What pressure gives Al6Sb2P3N (P3m1) the change in volume per atom we are after

The question was at which pressure the change in volume per atom of Al6Sb2P3N (P3m1) reaches -5.208 %, to within 0.200 %. I've tried to answer it with PET-OMAD-S calculations in UPET 0.3.1. I should mention that I'm limited to 1.5, 3, 4.5 and 6 GPa, and runs at any other setting aren't possible.

Starting at 3 GPa, I obtained -3.672 %. Since the result is above the target and one run says nothing about the direction, I ran a second calculation at 4.5 GPa, which came to -5.298 %. That falls within the tolerance, so no further runs were needed.